### A search of crystals of four elements for a specified effective electron mass

Among 12 crystals of four elements, one is sought whose effective electron mass equals 0.550 mₑ within 0.020 mₑ. The candidates are calculated one after the other with r2SCAN in VASP. Before these calculations, the structures were relaxed with PBEsol.

The values of minimum direct gap from earlier calculations are collected in the following table.

<table>
<tr><th>candidate</th><th>structure</th><th>minimum direct gap (eV)</th></tr>
<tr><td>Zn2In2CdO6</td><td>R3m</td><td>0.7</td></tr>
<tr><td>Al3Ga4SbAs6</td><td>I-4m2</td><td>1.2</td></tr>
<tr><td>ZnSiBi2O6</td><td>R3</td><td>3.5</td></tr>
<tr><td>Sc2Al2GaN5</td><td>R-3m</td><td>2.0</td></tr>
<tr><td>Li2MgGeO4</td><td>C2/m</td><td>4.3</td></tr>
<tr><td>YAlGa2N4</td><td>P3m1</td><td>2.5</td></tr>
<tr><td>BaCdAsF</td><td>P4/nmm</td><td>1.3</td></tr>
<tr><td>Sr2ZrHfO6</td><td>Amm2</td><td>4.5</td></tr>
<tr><td>Cs2InTlH6</td><td>Fm-3m</td><td>1.6</td></tr>
<tr><td>Mg2ZnCdTe4</td><td>P3m1</td><td>1.7</td></tr>
<tr><td>Na2Li2SeO</td><td>R3m</td><td>2.3</td></tr>
<tr><td>Al4SbAs2P</td><td>Pmm2</td><td>1.1</td></tr>
</table>

Among crystals of four elements, a larger minimum direct gap has in earlier results mostly gone with a larger effective electron mass, and the search is guided accordingly.

1. The search begins with Zn2In2CdO6. Its effective electron mass is calculated to be 0.163 mₑ.
2. The result lies below the target. The next choice is therefore ZnSiBi2O6, whose minimum direct gap of 3.5 eV is larger. Its result is 0.561 mₑ.

The search is thus complete: this crystal meets the requirement within the tolerance.